# Tuning of the volume per atom of MgAu (CsCl type) by share of Au replaced by Li

The share of Au replaced by Li at which the volume per atom of MgAu (CsCl type) reaches 19.9 Å³ within 0.1 Å³ is sought. It is determined by PBEsol calculations with VASP 6.6.1. Only 0, 33.3, 66.7 and 100 % are supported as settings for new runs.

The calculation at 33.3 % yields 17.3 Å³. This is too low, and the direction is not yet known, so a second run is made at 0 %. It gives 17.2 Å³. The step was in the wrong direction. At 66.7 %, on the opposite side, 17.8 Å³ is obtained. Continuing in the same direction, a run at 100 % gives 19.8 Å³. The target of 19.9 Å³ is thus met within the tolerance, and the search is concluded after four runs.